The aim of this search is the biaxial strain in the (0001) plane that brings the mean nearest-neighbour distance of AlCo2Pb2 (P-3m1) to 2.505 Å within 0.003 Å. All runs use LDA in GPAW. I have set up calculations at -1, 0, +1 and +2 % only. Settings between these values are not possible.

At 0 % I get 2.514 Å. The value so far was too high. Since stretching a crystal usually moves its atoms apart, I moved to −1 %, on the side this points to, and obtained 2.499 Å. Neither −1 % nor 0 % gives a result within the tolerance, although they are neighbouring settings and the target of 2.505 Å lies between their results. The nearest I can get is −1 %, with 2.499 Å. By a straight line between the two results, the target would be reached at about −0.6 %.